This search looks for a crystal among 12 crystals that contain selenium whose minimum direct gap comes to 2.9 eV, to within 0.2 eV. Each is calculated in turn with GLLB-SC in GPAW. Before this step, each structure was relaxed with r2SCAN. Mean atomic mass, already available, per candidate:

| candidate | mean atomic mass (u) |
|---|---|
| MgZnSeS (P3m1) | 50.2 |
| Cd3HgSe2S2 (P3m1) | 95.0 |
| Zn3HgSe4 (P3m1) | 89.1 |
| SrMgSe2 (P4/mmm) | 67.5 |
| Zn3TeSeS (Imm2) | 72.5 |
| Ca2CdSe2F2 (P-4m2) | 55.5 |
| GeSe2O6 (P2_1/c) | 36.3 |
| Sr2SeS (P4/mmm) | 71.6 |
| ZnCd2TeSe2 (P3m1) | 96.0 |
| Ga4SnSe7 (Pc) | 79.2 |
| MgHgTeSe (R3m) | 107.9 |
| Zn3HgTe2Se2 (Pm) | 101.2 |

The choice follows a trend seen before in crystals that contain selenium. A higher mean atomic mass there mostly means a smaller minimum direct gap.

1. Zn3TeSeS is run first and gives 2.0 eV.
2. This lies below the target. A crystal with a lower mean atomic mass is tried next: Ca2CdSe2F2, at 55.5 u. The result is 3.6 eV.
3. Straight-line estimate for mean atomic mass: 62.9 u. Of the remaining crystals, SrMgSe2 (67.5 u) comes closest. Result 2.9 eV.

Result for SrMgSe2, 2.9 eV, satisfies the target of 2.9 eV after three runs.